The task is to tune the strain along [001] under uniaxial stress for B4SbAsP2 (Pmm2) until its maximum zone-centre phonon frequency without LO shift is 730.7 cm⁻¹, give or take 0.9 cm⁻¹. Each run is an r2SCAN calculation in GPAW 26.7.0. Only -1, 0, +1 and +2 % can be used as settings.

The first run is at 0 %. It gives 742.8 cm⁻¹.

The value is too high. We do not yet know the direction, so we try +2 %. This gives 731.0 cm⁻¹. This is within the tolerance. The search ends after two runs.